## Finding the strain along [0001] under uniaxial stress that gives Ga3AlN4 (P3m1) a target band gap

We want the band gap of Ga3AlN4 (P3m1) to come to 2.194 eV, give or take 0.006 eV, and we look for the strain along [0001] under uniaxial stress that does this. Each run is a PBE calculation in PySCF. Only -2.25, -1.5, -0.75 and 0 % can be chosen as settings for a run.

We begin with 0 %, which gives 2.134 eV. The first run used a setting at one end of the range, and its value came out too low. That leaves only settings on one side, so the next run uses -1.5 %, which gives 2.256 eV. Fitting a straight line through the last two results gives about -0.74 %. The next run is at -0.75 %, as close as we can get, and it gives 2.197 eV. That is within the tolerance, and the search ends here.

The following table summarises the runs discussed so far, from first to last.

<table>
<tr><th>strain (%)</th><th>band gap (eV)</th></tr>
<tr><td>0</td><td>2.134</td></tr>
<tr><td>-1.5</td><td>2.256</td></tr>
<tr><td>-0.75</td><td>2.197</td></tr>
</table>